Here the aim was a volume per atom of 21.477 Å³, within 0.200 Å³, among 10 crystals that contain selenium. Each candidate was calculated in turn at the PBEsol level in VASP.

Already known for all candidates, the mean atomic mass is shown below.

```
candidate    structure  mean atomic mass (u)
ScAuSe2           R-3m                 100.0
Ga3In5Se8           C2                  88.4
TeSe7            Pm-3m                  85.0
Zn3CdHg2Se6         Cm                  98.6
Ba2HfSnSe6       P-3m1                 104.6
V2CdSe4         spinel                  75.7
AlSbSe2O2         Cmmm                  56.4
AlInAg2Se4         I-4                  84.2
Zr3HfSe8          R-3m                  90.3
MgHgSe2           R-3m                  95.7
```

Among crystals that contain selenium, a higher mean atomic mass has mostly gone with a larger volume per atom in earlier results. The search was guided by this relation.

With Ba2HfSnSe6 as the first candidate, the volume per atom is 27.501 Å³. Next, V2CdSe4 was chosen for its lower mean atomic mass of 75.7 u, since the previous value was too high. It yields 22.107 Å³. Being too high, the value calls for a lower mean atomic mass. For AlSbSe2O2, with 56.4 u, the result is 16.904 Å³. With the results in hand and the search rule applied, the wanted crystal is expected to have a mean atomic mass between 56.4 u and 75.7 u. Among the candidates not yet tried, none lies in that range, and the search therefore ends here. The closest value was found for V2CdSe4, namely 22.107 Å³.